Which of 14 crystals of space group P3m1 has a mean nearest-neighbour distance of 2.1388 Å, within 0.0400 Å? We calculate the mean nearest-neighbour distance one candidate at a time with PBE in VASP. The table below lists the mean atomic mass of each candidate, which is already known.

\begin{tabular}{lr}
\hline
candidate & mean atomic mass (u) \\
\hline
Mg2CdCu3O6 & 37.3 \\
InCo2Cu & 74.1 \\
CrFeCN & 33.5 \\
CuAgPtIr & 139.7 \\
AlIn5Sb6 & 111.0 \\
TaMoN & 97.0 \\
Sc2Al5BN8 & 21.7 \\
LuY2ScO6 & 49.4 \\
AlIn2BiP2 & 87.9 \\
Ge2SnTeSe2 & 91.6 \\
In3B3AsP5 & 50.6 \\
Al5Ga3As8 & 59.0 \\
NbW2Mo3C6 & 68.4 \\
LaGdSO2 & 72.0 \\
\hline
\end{tabular}

Earlier results for crystals of space group P3m1 show that those with a higher mean atomic mass mostly have a larger mean nearest-neighbour distance. This guides the choice of candidates.

For CrFeCN, the first candidate, the result is 1.9063 Å.

Too low. Moving to a higher mean atomic mass, we try Al5Ga3As8 (59.0 u) and get 2.4818 Å.

The linear estimate from the last two results is a mean atomic mass of about 43.8 u. LuY2ScO6, with 49.4 u, is nearest among those left and gives 2.2189 Å.

Too high. Moving to a lower mean atomic mass, we try Mg2CdCu3O6 (37.3 u) and get 2.1496 Å.

Here the search ends, since this is the crystal that was looked for.